This search covers 15 crystals that contain nickel. The target is a volume per atom of 17.4 Å³, within 0.4 Å³. We run PBE in VASP 6.6.1 for one candidate at a time. We already know the mean atomic mass of all candidates. The table gives it.

```
candidate            mean atomic mass (u)
V10NiSnSb4 (I422)                      73
Hf4Ni4Si7 (I4/mmm)                     76
HfNi5 (F-43m)                          79
Tb2V5Co6Ni6 (R-3m)                     67
PrGa9Ni3 (R32)                         73
FeNi (R-3m)                            57
TbNi3Sn2 (P-62m)                       95
Al3Ni (Imm2)                           35
Sr2NiWS6 (Fm-3m)                       61
Er5In4Ni2 (Pbam)                      128
Mg3MnNi8Sn4 (Pm-3m)                    67
Mn4Ni4P7 (I4/mmm)                      45
HoNi9Mo3 (Imm2)                        75
Nb3Ni4C7 (Cmcm)                        43
Ti6Ni16Si7 (Fm-3m)                     49
```

For crystals that contain nickel, earlier results show that a higher mean atomic mass mostly goes with a larger volume per atom. We use this to pick the next candidate.

We start with Nb3Ni4C7. Its volume per atom comes out as 9.6 Å³. The value is below the target. So the next crystal should have a higher mean atomic mass. HfNi5 has 79 u, and it gives 12.4 Å³. The result is too low, so we go to a higher mean atomic mass. The next candidate is TbNi3Sn2 (mean atomic mass 95 u). We get 17.6 Å³. This is the crystal we were looking for.